The band gap of HfSnTe2Se2 (C2) as a function of strain along [100] under uniaxial stress: locating a target value

The aim here is to find the strain along [100] under uniaxial stress at which the band gap of HfSnTe2Se2 (C2) comes to 0.695 eV, within 0.004 eV. Each step is an r2SCAN calculation run in GPAW. Since calculations could be done at -1.5, -0.75, 0, +0.75 and +1.5 % only, the question must be answered among these values.

Starting at 0 %, we find 0.677 eV. The value is below the target. With only one point we cannot tell the direction, so we try -0.75 % as well, which gives 0.657 eV. A linear estimate based on the last two results gives about +0.67 %. The closest setting available is +0.75 %, and there the result is 0.697 eV. This is within the tolerance, so the search ends here.

The runs described above are listed below in the order in which they were carried out.

```json
[
  {"strain (%)": 0, "band gap (eV)": 0.677},
  {"strain (%)": -0.75, "band gap (eV)": 0.657},
  {"strain (%)": 0.75, "band gap (eV)": 0.697}
]
```